## Setting the band gap of BeO (P4_2/mnm) by strain along [100] under uniaxial stress

Calculations with PBEsol in Quantum ESPRESSO were run to find the strain along [100] under uniaxial stress that brings the band gap of BeO (P4_2/mnm) to 7.125 eV, within 0.010 eV. Only the following settings are available for the runs: 0, +1.5, +3 and +4.5 %.

A first run at +1.5 % results in 7.067 eV. The result falls short of the target. To find which way to move, a second run is made at 0 %, with 7.119 eV. Since the result falls within the tolerance of the target, the search ends.